**Adjusting the pressure to obtain a chosen lattice parameter c for SnSiO4 (R-3m)**

The aim is to find the pressure at which the lattice parameter c of SnSiO4 (R-3m) reaches 27.55 Å, within 0.03 Å. Calculations with PBEsol in VASP 6.6.1 are used to answer this. Only the settings 0, 2, 4 and 8 GPa were available for the runs.

At 2 GPa, the first calculation gives a value of 27.99 Å. At this point the result is too high. It is known that pressure usually shortens the lattice parameters. This points the search toward 4 GPa, where the value is 27.84 Å. According to a straight line through the previous two runs, the target lies at about 7.9 GPa. At 8 GPa, the setting closest to this, the calculation gives 27.55 Å. Since this falls within the tolerance, the search is finished.